Which of 12 films that contain phosphorus has an electron affinity of 3.78 eV, within 0.06 eV? We calculate the electron affinity for one candidate at a time, with HSE06 in VASP. Before these calculations, all structures had been relaxed with PBE. For each candidate, earlier calculations provide the band gap. The following table collects them.

\begin{tabular}{lrrr}
\hline
candidate & crystal structure & film & band gap (eV) \\
\hline
In2SbP(110) & – & 8 Å, Sb at the surface & 1.26 \\
P2Te3(010) & Pnma & 3.8 Å & 1.97 \\
Al5SbAsP3(100) & – & 8 Å, Sb at the surface & 1.90 \\
Al2SbP(110) & – & 8 Å, Sb at the surface & 0.76 \\
In4SbAsP2(11-20) & – & 9 Å, As at the surface & 1.40 \\
Mg2Sn2As3P(11-20) & – & 9 Å, P at the surface & 1.16 \\
MgSiP2(010) & Pna2\_1 & 8.1 Å & 2.32 \\
Al3GaAs3P(11-20) & R3m & 10.0 Å & 1.52 \\
Li3PSe4(100) & I-42m & 11.9 Å & 2.32 \\
Al2InAs2P(100) & Imm2 & 8.2 Å & 1.93 \\
ZnGeP2(110) & I-42d & 5.8 Å & 0.92 \\
Al4GaP5(11-20) & R3m & 5.8 Å & 1.14 \\
\hline
\end{tabular}

Earlier results hold a useful hint for films that contain phosphorus. Those with a larger band gap tend to have a smaller electron affinity. So the band gap guides the search.

We start with In4SbAsP2(11-20). The result is 3.94 eV. Too high. We need a larger band gap, so we take Al3GaAs3P(11-20) (1.52 eV). It gives 4.26 eV. The result for Al3GaAs3P(11-20) moved away from the target, against the rule of thumb. So the band gap is not all that counts. We continue the search. As the value exceeds the target, the next candidate should have a larger band gap. This is Al2InAs2P(100), at 1.93 eV, which gives 3.83 eV. This is the crystal we want. It took three runs to find it.